For WMoSeS3 (P3m1), which strain along [0001] under uniaxial stress gives a band gap of 0.41 eV? A result within 0.01 eV counts. We find out with PBE+D3(BJ) in GPAW. Keep the available settings in mind. They are -4.5, -3, -1.5 and 0 %, and nothing in between.

First run: at 0 %, we get 0.70 eV. The first run sat at one end of the settings, and the value was too high. There is nowhere to go but the other way. So the next run uses -3 %, which gives 0.52 eV.

The linear estimate from the last two runs is about -4.8 %. The nearest setting is -4.5 %. There we get 0.41 eV. The search ends here, after three runs, since this result meets the target within the tolerance.